The task: find, among 9 crystals that contain tellurium, a crystal whose effective hole mass is 1.359 mₑ within 0.030 mₑ. We run r2SCAN+D3(BJ) in VASP, one candidate at a time.

For each candidate, the band gap is already known from earlier calculations, as listed here.

```
candidate           band gap (eV)
Ga3In3Te2Se4 (Cm)            0.90
In2TeSe (C2/m)               0.89
La2Te2S (R-3m)               1.33
Bi6Te3Se4S2 (C2/m)           1.16
Bi2Te2Se (R-3m)              0.52
Al6Ga2Te3Se5 (Pm)            1.28
W3MoTe2Se2S4 (Pm)            0.80
Bi2Sb2Te5Se (R3m)            0.47
Ga2In2Te2SeS (Cm)            0.71
```

Earlier results for crystals that contain tellurium show that those with a larger band gap mostly have a larger effective hole mass. We use this to choose the next candidate. First up is Ga2In2Te2SeS, which gives 0.258 mₑ. That is too low, so the next pick has a larger band gap: La2Te2S, at 1.33 eV. It gives 1.360 mₑ. That is close enough to 1.359 mₑ. This crystal is the answer, and the search took two runs.